## Memo: net spin moment per atom requirement and candidate selection among films that contain palladium

This memo reports a search among 8 films that contain palladium for one with a net spin moment per atom of 1.371 μB, to within 0.060 μB. Candidates are calculated one after another with LDA using SIESTA. The crystal structures had been relaxed with PBE before these calculations. From earlier calculations, the density of states near the Fermi level of each candidate is:

| candidate | crystal structure | film | DOS within 0.2 eV of the Fermi level (states/eV per atom) |
|---|---|---|---|
| Fe6CoPd(010) | – | 8 Å, Pd at the surface | 1.01 |
| NiPd5(10-10) | P-3m1 | 9.6 Å | 2.03 |
| CoPd(11-20) | R-3m | 5.4 Å | 1.37 |
| Ni2Pd(101) | I4/mmm | 7.7 Å | 1.91 |
| MnZnPd4(010) | P2_1/m | 4.1 Å | 0.43 |
| FePd(11-20) | R-3m | 9.5 Å | 0.93 |
| Co2Pd(11-20) | CdI2 type | 3.9 Å | 1.30 |
| Fe2CoPd(110) | P4/mmm | 5.8 Å | 0.77 |

As earlier results for films that contain palladium show, a higher density of states near the Fermi level usually means a smaller net spin moment per atom. Candidates are chosen with this in mind. Starting with Ni2Pd(101) gives a net spin moment per atom of 0.584 μB. Too low. Moving to a lower density of states near the Fermi level, the next candidate is Co2Pd(11-20) (1.30 states/eV per atom), which gives 1.353 μB. The crystal meets the requirement, so no further candidates are checked. Total: two runs.